**Finding the biaxial strain in the (0001) plane at which Nb2C (CdI2 type) reaches a given mean nearest-neighbour distance**

At which biaxial strain in the (0001) plane does Nb2C (CdI2 type) have a mean nearest-neighbour distance of 2.201 Å, within 0.001 Å? The calculations below, done with PBEsol in VASP 6.6.1, answer this. The available settings for runs are 0, +0.8, +1.6 and +2.4 %, and no others.

The first run, at 0 %, gives 2.180 Å. The value so far is too low. Since stretching a crystal usually moves its atoms apart, the next run was +0.8 %, which gave 2.187 Å. A straight line through the last two runs reaches the target at about +2.40 %. The nearest available setting is +2.4 %, which gives 2.201 Å. This lies within the tolerance of the target, which ends the search.